Runs with PBEsol in VASP are used to locate the share of Sr replaced by Ba at which the lattice parameter a of Sr2SnO4 (Cmce) equals 5.8091 Å, within 0.0080 Å. Only the following settings are open for runs: 0, 25, 50, 75 and 100 %.

First run at 25 %: 5.7629 Å.

Result too low, direction unknown from one point. Run at 50 % gives 5.8035 Å. That meets the target 5.8091 Å within tolerance. Search stopped after two runs.